At which biaxial strain in the (110) plane does the minimum direct gap of AlP (zinc blende) reach 3.116 eV, within 0.020 eV? This is answered by calculations with PBEsol in VASP 6.6.1. The possible settings for a run are limited to -1, -0.5, 0, +0.5 and +1 %, so the answer has to be found among these values.

A first calculation at 0 % returns 3.152 eV. The result exceeds the target. With only one run the direction is unclear, so +0.5 % is tried as a second point and gives 3.051 eV. No available setting meets the target. The neighbouring settings 0 % and +0.5 % give results on either side of 3.116 eV, yet both fall outside the tolerance. Of the two, 0 % comes closest at 3.152 eV, and linear interpolation places the target at about +0.18 %.